Target: a minimum direct gap of 2.22 eV, within 0.05 eV. The candidates are 10 crystals of space group Pm that contain nitrogen. Their minimum direct gap is calculated one by one with PBE in SIESTA 5.4.2. All structures had first been relaxed with PBEsol.

The mean atomic mass of every candidate is already known. It is listed below.

| candidate | mean atomic mass (u) |
|---|---|
| TiSi5N8 | 21.5 |
| HfSi5N8 | 30.8 |
| Y2GaBN4 | 39.3 |
| SiGePbN4 | 52.0 |
| HfSiGeN4 | 47.9 |
| ZrSi2N4 | 29.1 |
| ZrSiGeN4 | 35.4 |
| ZrSi5N8 | 24.6 |
| HfGe2N4 | 54.3 |
| Zr2SiN4 | 38.1 |

Earlier results cover crystals of space group Pm that contain nitrogen. In them, a smaller minimum direct gap usually accompanies a higher mean atomic mass. That trend guides which candidate comes next. The search starts with ZrSiGeN4. The result is 2.08 eV. The value falls short. A lower mean atomic mass should help. ZrSi2N4 has 29.1 u and gives 2.23 eV. The match is found. The search ends here, after two runs.